Maximum zone-centre phonon frequency without LO shift across crystals that contain zirconium: searching for a target value

Out of 12 crystals that contain zirconium, the goal is one with a maximum zone-centre phonon frequency without LO shift of 662.0 cm⁻¹, within 20.0 cm⁻¹. Candidates are calculated one after another with SevenNet-l3i5 in SevenNet. The mean atomic mass of each candidate, known in advance, is listed here.

| candidate | mean atomic mass (u) |
|---|---|
| ZrNbPb2O6 (P4mm) | 69.45 |
| Ce3ZrO8 (C2/m) | 53.30 |
| CaZr2SnSe6 (P4/mmm) | 81.51 |
| ZrSn2Pb3O9 (P4/mmm) | 72.95 |
| Zr4GeO10 (Immm) | 39.83 |
| ZrHfMn2Si2 (P-62m) | 72.63 |
| BaSrZr2O6 (Amm2) | 50.34 |
| Zr3Si5C8 (P3m1) | 31.89 |
| ZrPd6Mo (Pmm2) | 103.21 |
| Ca3ZrTi2O9 (P-3m1) | 30.08 |
| ZrTi2VN4 (C2/m) | 36.74 |
| ZrNiSi2 (Pmn2_1) | 51.52 |

A rule of thumb from earlier work on crystals that contain zirconium: where the mean atomic mass is higher, the maximum zone-centre phonon frequency without LO shift is mostly lower. This guides the choice here. The calculation for ZrNbPb2O6, the first candidate, gives 633.4 cm⁻¹. We are below the target, so I chose Ce3ZrO8, which has a lower mean atomic mass (53.30 u). The calculation gives 564.0 cm⁻¹. With Ce3ZrO8 the value went the wrong way, which shows that the mean atomic mass is not the only factor. We are below the target, so I chose Zr4GeO10, which has a lower mean atomic mass (39.83 u). The calculation gives 654.8 cm⁻¹. So this crystal is the one, found after three runs.